The aim is the strain along [100] under uniaxial stress that brings the Fermi velocity of Sn (I4/mmm) to 15.41 ×10⁵ m/s within 0.02 ×10⁵ m/s. The calculations use AM05 in Quantum ESPRESSO. Calculations are available only at -3.6, -2.4, -1.2 and 0 %.

The calculation at 0 %, the starting point, gives 15.10 ×10⁵ m/s. Starting from an extreme setting, the first run fell short of the target. With one side of the range excluded, −1.2 % was chosen next and gave 15.16 ×10⁵ m/s.

We continue in the same direction to −2.4 %, since the previous step did not go far enough. This gives 15.27 ×10⁵ m/s. The linear estimate from the last two runs places the target near −3.9 %. We run at −3.6 %, the closest available setting, and obtain 15.40 ×10⁵ m/s. The result meets the target of 15.41 ×10⁵ m/s within the tolerance, ending the search after four runs.